**A search over the biaxial strain in the (001) plane for a target density of SiGeN2O (Cm)**

For SiGeN2O (Cm), I determine with CHGNet 0.3.0 calculations in the chgnet package the biaxial strain in the (001) plane at which the density comes to 3.718 g/cm³ within 0.007 g/cm³. Only the settings -2.25, -1.5, -0.75 and 0 % could be computed, so the answer has to be chosen from among them.

The initial run at -1.5 % gives a value of 3.769 g/cm³.

At this point my result was too high. It is known that stretching a crystal usually lowers its density, so the next setting I chose was -0.75 %, and it yielded 3.723 g/cm³. The result agrees with 3.718 g/cm³ within the tolerance, which concluded the search. In total I made two runs.